At which pressure does the lattice parameter a of Sn (bcc) come to 3.700 Å, within 0.004 Å? This is answered with calculations in VASP 6.6.1, using SCAN. We can run calculations at the following settings only: 0, 1.5, 3 and 4.5 GPa.

A first calculation at 1.5 GPa yields 3.728 Å. The current value is too high. From physics, pressure usually shortens the lattice parameters. The search therefore moves to 4.5 GPa. This run gives 3.672 Å. The last two runs define a straight line. That line meets the target at about 3.0 GPa. The next run is at the nearest available setting, 3 GPa, and gives 3.698 Å. That meets the target of 3.700 Å. No further runs are needed.